## A search among crystals that contain germanium for a prescribed minimum direct gap

Which of 13 crystals that contain germanium has a minimum direct gap of 3.306 eV, within 0.200 eV? The candidates are calculated one by one with rSCAN in VASP.

For each candidate, the mean nearest-neighbour distance has been obtained in earlier calculations. These values are as follows.

| candidate | structure | mean nearest-neighbour distance (Å) |
|---|---|---|
| SiGe | R-3m | 2.38 |
| TiSi2GeO8 | P3m1 | 1.66 |
| SiGe | Imm2 | 2.39 |
| Si4Ge5Sn | I-4 | 2.43 |
| CdGeO3 | R-3c | 1.97 |
| GeTe | R3m | 2.82 |
| Si2GeSnO8 | Pmmm | 1.83 |
| SiGeO4 | I-4 | 1.64 |
| SiGe2Sn | P-4m2 | 2.49 |
| SiGe7 | Cm | 2.43 |
| SiGe | zinc blende | 2.41 |
| Ge3Sn3N8 | R-3m | 1.98 |
| TiGeO4 | Cmmm | 1.91 |

For crystals that contain germanium, earlier results indicate that the minimum direct gap is mostly smaller where the mean nearest-neighbour distance is larger. The choice of the next candidate follows this.

The search begins with CdGeO3, which gives 1.751 eV. The result lies below the target. Moving to a smaller mean nearest-neighbour distance, the next candidate is SiGeO4, at 1.64 Å, and it gives 5.484 eV. A straight line through the last two results puts the target at a mean nearest-neighbour distance of about 1.83 Å. Si2GeSnO8 comes nearest among those left, at 1.83 Å. It gives 3.212 eV. This crystal is the one looked for, and no further candidates need to be examined.